The minimum direct gap of 10 crystals that contain gallium is calculated one by one with PBEsol+D3(BJ) in VASP 6.6.1 until one comes to 0.88 eV within 0.07 eV. The geometries were relaxed with PBE prior to these calculations.

For every candidate the mean atomic mass is available beforehand:

| candidate | mean atomic mass (u) |
|---|---|
| Zn2Al3GaO8 (Cm) | 29.24 |
| Ga5As2P3 (R3m) | 59.14 |
| AlGaInAs3 (Imm2) | 72.72 |
| Ga2O3 (R-3c) | 37.49 |
| Al2Ga3As5 (Imm2) | 63.77 |
| Ga2SeS2 (Imm2) | 56.51 |
| Ga2O3 (C2/m) | 37.49 |
| GaIn3Cd2O8 (R-3m) | 54.79 |
| Ga2O3 (Cmcm) | 37.49 |
| GaAlN2 (P3m1) | 31.18 |

In earlier results for crystals that contain gallium, those whose mean atomic mass is higher mostly have a smaller minimum direct gap. The selection follows this rule, restricted to crystals that contain gallium. The first candidate is Zn2Al3GaO8, with a minimum direct gap of 2.12 eV. The next candidate, GaIn3Cd2O8, has a higher mean atomic mass of 54.79 u and gives 0.88 eV. This crystal is the one that was looked for. No further candidates are checked.